**A search among crystals that contain sulfur for a given longitudinal speed of sound**

Which of 14 crystals that contain sulfur has a longitudinal speed of sound of 4.82 km/s, to within 0.20 km/s? To answer this, candidates are calculated one after another with PET-OMat-S, using UPET 0.3.1.

The candidates and their mean nearest-neighbour distances, as known from earlier calculations, are summarised below.

| candidate | structure | mean nearest-neighbour distance (Å) |
|---|---|---|
| Ni3SO6 | R3 | 1.797 |
| MgS | rock salt | 2.613 |
| Rb2Li2SeS | Pmm2 | 2.837 |
| Pb3SeS2 | P-3m1 | 3.031 |
| Zn3Si2GeC3S3 | P31m | 2.059 |
| NaCrMoS4 | P2/m | 2.466 |
| AlGaIn2SeS5 | P1 | 2.471 |
| Sc2SeS | R-3m | 2.626 |
| HgS | rock salt | 2.790 |
| MgCd5Se4S2 | P3m1 | 2.615 |
| ZrPdTe2S2 | P2/m | 2.611 |
| NaLiS2 | C2/m | 2.397 |
| Pb8TeSe3S4 | Pm | 3.047 |
| Cd4Hg2Se5S | P3m1 | 2.663 |

Within crystals that contain sulfur, earlier results suggest that the longitudinal speed of sound is mostly lower where the mean nearest-neighbour distance is larger. The candidates are chosen with this in mind.

The search started from MgCd5Se4S2, for which the calculated longitudinal speed of sound is 3.79 km/s. Because the result is too low, a candidate with a smaller mean nearest-neighbour distance followed, namely NaLiS2 with 2.397 Å. The calculated value is 4.84 km/s. This identifies the crystal sought, and no further candidates need to be examined.